Goal: a lattice parameter c of 12.71 Å ± 0.01 Å for Sr3Nb2S7 (C2/m), by varying the pressure. Calculations: r2SCAN, the unnamed code. The calculations can be run at 0, 0.5, 1, 1.5 and 2 GPa and at no other setting.

A first run at 0 GPa yields 12.77 Å.

The value is too high. Since pressure usually shortens the lattice parameters, the next setting is 0.5 GPa, which gives 12.74 Å.

A linear estimate puts the target at about 1.00 GPa, so 1 GPa is next and gives 12.71 Å.

This lies within the tolerance. Done after three runs.